Suppose we need the volume per atom of SnAs (rock salt) to be 22.116 Å³, to within 0.060 Å³. At which pressure does that happen? Calculations with PBEsol in ABINIT can tell us. Before you choose, check which settings are available. The calculations exist only for 0, 1.5, 3 and 4.5 GPa.

Our first try is at 0 GPa, and it gives 23.345 Å³. So far the value is too high. Since pressure lowers the volume per atom, the next setting should lie on the side this points to, so we try 3 GPa. It gives 22.489 Å³.

Next, we draw a straight line through the last two points. It meets the target near 4.3 GPa, so we run at 4.5 GPa, the closest setting, and get 22.121 Å³. That is within the tolerance, so 4.5 GPa is the answer, with 22.121 Å³ after three runs.